### Locating the strain along [100] under uniaxial stress that yields a desired transverse strain for GeSnO4 (Pmn2_1)

This section locates the strain along [100] under uniaxial stress at which the calculated transverse strain of GeSnO4 (Pmn2_1) equals -0.695 %, within 0.070 %. All runs use PBEsol in VASP 6.6.1. No setting other than -2, -1, +1 and +2 % can be sampled.

Starting from +1 %, the calculation gives -0.341 %.

+2 % is chosen next because the value is too high and a crystal that is stretched in one direction usually shrinks across it. This run gives -0.682 %.

No further adjustment is required, as this result meets the tolerance.